Setting the minimum direct gap of Ga2SeS (P-6m2) by adjusting the biaxial strain in the (0001) plane

The aim is to find the biaxial strain in the (0001) plane at which the minimum direct gap of Ga2SeS (P-6m2) equals 1.35 eV to within 0.02 eV. I use PBE+D3(BJ) calculations carried out with GPAW 26.7.0. I could only run calculations at -1.5, -1, -0.5 and 0 %, so the answer is restricted to these settings.

A first calculation at -0.5 % results in 1.11 eV. The value lies below the target. With only one point I cannot tell the direction, so I try 0 % next and obtain 0.99 eV. Following a straight line through the last two runs, the target should lie near -1.50 %. The nearest available setting, -1.5 %, gives 1.36 eV. This matches the target of 1.35 eV within the tolerance, so I stopped the search after three runs.